## Search among crystals that contain copper for a target Drude plasma energy

The Drude plasma energy of 14 crystals that contain copper is calculated one by one with r2SCAN in the unnamed code until one comes to 4.775 eV within 0.200 eV. Before these calculations, all structures had been relaxed with PBEsol. Known Fermi velocity of the candidates, from earlier calculations:

\begin{tabular}{lrr}
\hline
candidate & structure & mean Fermi velocity (×10⁵ m/s) \\
\hline
Ti2InCu & I4/mmm & 3.588 \\
NiCu3 & P-6m2 & 5.730 \\
CuIr & P-3m1 & 4.342 \\
CuAg2Ru & P3m1 & 4.300 \\
Al2CuRh & P4/mmm & 7.431 \\
AlCu3 & Fm-3m & 12.290 \\
Ti2CuRu & P4mm & 2.852 \\
CoNiCuMo & I-4m2 & 3.029 \\
Ti2AlCu & I4/mmm & 3.327 \\
NiCu2Pt & F-43m & 2.722 \\
CuS & NiAs type & 4.689 \\
Ti2CuRh & P4mm & 2.761 \\
AlCuRu & I4mm & 3.082 \\
InCuAu & half-Heusler & 11.423 \\
\hline
\end{tabular}

Within crystals that contain copper, earlier data link a higher Fermi velocity with a higher Drude plasma energy in most cases. This guides the choice, and the rule is not applied beyond crystals that contain copper. The first candidate is CoNiCuMo, with a Drude plasma energy of 4.325 eV. The next candidate, Ti2InCu, has a higher Fermi velocity of 3.588 ×10⁵ m/s and gives 5.361 eV. This is too high, so a crystal with a lower Fermi velocity is next: AlCuRu, with 3.082 ×10⁵ m/s. It gives 4.882 eV. The search stops here, since this crystal meets the target. Total: three runs.